For HfTe2 (CdI2 type), we search for the strain along [11-20] under uniaxial stress that gives a transverse strain of 0.32 % within 0.03 %, using rev-vdW-DF2 in VASP. The data set contains runs at -1.6, -0.8, +0.8 and +1.6 % only.

We start at +0.8 % and obtain -0.14 %. The value so far is too low. Since a crystal that is stretched in one direction usually shrinks across it, the search moves to -1.6 %, which gives 0.32 %. This lies within the tolerance, so the search stops.